We look for the thickness of a film with (100) faces that brings the mean nearest-neighbour distance of LiZr (P4/nmm) to 2.9457 Å (tolerance 0.0010 Å), calculating with PBEsol in GPAW 26.7.0. Runs are only possible at the settings 4.5, 6, 7.5 and 9 Å.

The search begins at 9 Å, with a result of 2.9292 Å. Since the first run already sat at the end of the range and fell short of the target, only settings on one side are left. Next is 6 Å: 2.9456 Å. This meets the target of 2.9457 Å within tolerance, and the search ends after two runs in total.